Search over pressure for a target lattice parameter c in Hf2Ti3O10 (R-3m)

At which pressure does the lattice parameter c of Hf2Ti3O10 (R-3m) come to 41.0994 Å, within 0.0300 Å? Calculations with r2SCAN+rVV10 in VASP 6.6.1 are used to answer this. Runs are possible at 0, 5, 10 and 15 GPa only, so the answer has to be one of these settings.

With the setting at 0 GPa, the first result is 41.7803 Å. So far the result is too high, and because pressure usually shortens the lattice parameters, the search moves to 10 GPa. There the calculation gives 41.3077 Å.

A straight line through the last two runs reaches the target at about 14.4 GPa. The nearest available setting is 15 GPa, which gives 41.0919 Å. With this value inside the tolerance, the search stops after three runs.